The question is which of 12 crystals that contain arsenic has a mean nearest-neighbour distance of 2.467 Å within 0.030 Å. To answer it, we calculate the mean nearest-neighbour distance with AM05 in VASP 6.6.1, taking the candidates one by one.

The table below lists the mean atomic mass of every candidate, which is known in advance.

\begin{tabular}{lr}
\hline
candidate & mean atomic mass (u) \\
\hline
B4AsP2N (Amm2) & 24 \\
Nb2AsC (P6\_3/mmc) & 68 \\
Li4GaIn2As (R-3m) & 50 \\
B2SbAs (P-4m2) & 55 \\
AlBAs2 (R3m) & 47 \\
GaBAs2 (R3m) & 58 \\
SnAs (rock salt) & 97 \\
Nb2AsP (Cm) & 73 \\
Al4In4Sb3AsP4 (R3m) & 71 \\
AlGa2InSb2AsP (Cm) & 79 \\
InBAs2 (R3m) & 69 \\
B4SbAs3 (P-43m) & 49 \\
\hline
\end{tabular}

Our choice is guided by earlier results for crystals that contain arsenic, in which a higher mean atomic mass mostly went along with a larger mean nearest-neighbour distance.

Our first choice is SnAs, for which we obtain 2.857 Å.

This is too high, so a crystal with a lower mean atomic mass is chosen next: Nb2AsP, with a mean atomic mass of 73 u. It gives 2.540 Å.

A linear estimate from the last two results places the target near a mean atomic mass of 67 u. Among those left, Nb2AsC comes closest with 68 u, and the calculation gives 2.328 Å.

If we draw a straight line through the last two results, the target falls at a mean atomic mass of roughly 71 u. The closest remaining candidate is Al4In4Sb3AsP4, at 71 u, which yields 2.473 Å.

Since this is within the tolerance of the target, this crystal is the one we were looking for.